Using revPBE in SIESTA 5.4.2, we look for the biaxial strain in the (001) plane that brings the minimum optical phonon frequency of BaSnO3 (cubic perovskite) to 114.0 cm⁻¹, with a tolerance of 0.9 cm⁻¹. The available settings are limited to -0.5, 0, +0.5 and +1 %.

Our first try is at +0.5 %, which gives 105.2 cm⁻¹. Since the value is too low and one run shows no direction, we add a run at +1 %. It comes out at 101.4 cm⁻¹.

The last two runs, joined by a straight line, put the target at roughly -0.66 %. At -0.5 %, the closest setting to that, the result is 117.0 cm⁻¹. A linear estimate from the last two runs points to about -0.21 %. The nearest setting we can use is 0 %, and it gives 112.3 cm⁻¹. Neither -0.5 % nor 0 %, which are neighbours among the settings, gives a result within the tolerance, although the target of 114.0 cm⁻¹ lies between their results. The closest is 0 %, with 112.3 cm⁻¹. A straight line between the two points reaches the target at about -0.18 %.